We want the biaxial strain in the (0001) plane at which BaHfSi3O9 (P-6c2) has a band gap of 5.343 eV, give or take 0.020 eV. The runs below use r2SCAN in VASP 6.6.1. The choice is limited to -0.8, 0, +0.8 and +1.6 %, so any answer has to be one of those.

The first run, at +1.6 %, gives 5.076 eV. The first run already used the setting at the end of the range, and the value came out too low. That leaves only the settings on one side to try, so the next run was 0 %. It gave 5.339 eV. The result is within the tolerance around the target, which ends the search after two runs.